Which of these 8 crystals that contain barium has a formation energy of -2.768 eV/atom, within 0.100 eV/atom? We calculate the formation energy for one candidate at a time, using PBEsol in GPAW.

Earlier calculations give us the mean nearest-neighbour distance of every candidate, listed here:

```
candidate	structure	mean nearest-neighbour distance (Å)
BaGe2P2	I4/mmm	2.71
BaAl2Ga2	C2/m	2.81
BaSnS2	R-3m	3.00
BaAu2Sn2	P4/nmm	2.93
Ba3CaNb2O9	P6_3/mmc	2.14
Ba2Cu2SbP	P-6m2	2.78
Ba2Mg	I4/mcm	3.71
BaCaRu2O6	I-42m	2.09
```

We can use a trend seen in earlier results for crystals that contain barium. Those with a larger mean nearest-neighbour distance mostly have a higher formation energy, which tells us where to look. The first candidate is Ba2Mg, which gives 0.020 eV/atom. The value is above the target. We move to a smaller mean nearest-neighbour distance and pick Ba3CaNb2O9, with 2.14 Å, which gives -3.023 eV/atom. Since the result is too low, the next candidate should have a larger mean nearest-neighbour distance. We take BaGe2P2 (2.71 Å) and get -0.353 eV/atom. This search ends without finding the crystal we wanted. According to the results so far and the rule we used to choose candidates, its mean nearest-neighbour distance should lie between 2.14 Å and 2.71 Å. None of the untried candidates has a mean nearest-neighbour distance in that range. Over all three runs, the closest result was the one for Ba3CaNb2O9, at -3.023 eV/atom.